The task is to find, among 10 crystals that contain aluminium, a crystal whose maximum zone-centre phonon frequency without LO shift is 637 cm⁻¹ within 20 cm⁻¹. Each candidate is calculated in turn with optB88-vdW, using CP2K.

From earlier calculations, the volume per atom of each candidate is already known, as listed below.

| candidate | volume per atom (Å³) |
|---|---|
| Al4As3P (P-43m) | 22.81 |
| Al2Ge2Te5 (P-3m1) | 28.61 |
| AlNi (CsCl type) | 12.04 |
| AlGaSbAs (Pmm2) | 27.00 |
| AlGaBi2 (I-42d) | 33.69 |
| YScAlN3 (P3m1) | 11.54 |
| YSc2AlN4 (Pmmm) | 11.61 |
| BaAl4 (I4/mmm) | 24.06 |
| AlAuO2 (P6_3/mmc) | 11.44 |
| Al2PN (P3m1) | 15.26 |

Earlier results for crystals that contain aluminium show that those with a larger volume per atom mostly have a lower maximum zone-centre phonon frequency without LO shift. We use this to guide the choice. We begin with AlGaBi2, and its maximum zone-centre phonon frequency without LO shift is found to be 272 cm⁻¹. That is too low, so we turn to a crystal with a smaller volume per atom: Al2PN, whose volume per atom is 15.26 Å³. It gives 630 cm⁻¹. So this is the crystal we were seeking, and no further candidates need be examined.